**Which of the elemental crystals has the wanted Young's modulus**

Among 10 elemental crystals, we looked for one with a Young's modulus of 228 GPa, allowing 7 GPa, and evaluated the candidates one by one with MEAM in LAMMPS 22 Jul 2025.

Earlier calculations provide the volume per atom for the candidates, as summarised in the table.

| candidate | structure | volume per atom (Å³) |
|---|---|---|
| Li | fcc | 21.25 |
| Al | hcp | 16.66 |
| Cu | fcc | 11.79 |
| Mg | R-3m | 23.18 |
| Zr | P6/mmm | 23.38 |
| Mg | hcp | 23.17 |
| Pd | fcc | 14.71 |
| Co | Fd-3m | 11.49 |
| Cr | bcc | 11.96 |
| Al | P6_3/mmc | 16.60 |

In earlier results for elemental crystals, the Young's modulus was mostly lower where the volume per atom was larger. The search uses this as a guide.

1. The first candidate is Al (hcp), whose Young's modulus comes out as 85 GPa.
2. The result is under the target, so the next choice was Co, with its smaller volume per atom of 11.49 Å³. It gives 228 GPa.

This is within the tolerance, so the crystal sought has been found after two runs.